Among 11 crystals that contain silicon, a crystal with an effective hole mass of 0.47 mₑ, within 0.09 mₑ, was sought. The effective hole mass was calculated for one candidate at a time with RPBE in GPAW 26.7.0. All crystal structures were relaxed beforehand with PBE. The candidates and their band gaps, as obtained in earlier calculations, are as follows.

| candidate | structure | band gap (eV) |
|---|---|---|
| ZrSiC2 | P6_3mc | 0.7 |
| TiSiC2 | P6_3mc | 1.0 |
| ZrSiC2 | P3m1 | 0.5 |
| ZrSi5C6 | P3m1 | 0.9 |
| Si2GeSnO8 | Pmmm | 1.6 |
| TiSiO4 | Pnc2 | 2.1 |
| Li2Al2SiGe3O12 | P1 | 3.8 |
| HfSiGe2N4O2 | P1 | 3.0 |
| SiCO4 | C222_1 | 6.6 |
| Si4Ge5Sn | Imm2 | 0.4 |
| HfSiC2 | P6_3mc | 1.1 |

Earlier results for crystals that contain silicon show that those with a larger band gap mostly have a larger effective hole mass. This trend guided the choice of candidates. The search starts with Si2GeSnO8, which gives 1.58 mₑ. Too high. Moving to a smaller band gap, the next candidate is Si4Ge5Sn (0.4 eV), which yields 0.11 mₑ. The linear estimate from the last two results is a band gap of about 0.7 eV. The closest remaining candidate is ZrSiC2 (P6_3mc), with 0.7 eV, and it yields 0.24 mₑ. To raise the result, a candidate with a larger band gap was selected: HfSiC2, with 1.1 eV. It gives 0.43 mₑ. This crystal meets the criterion, and the search stops here.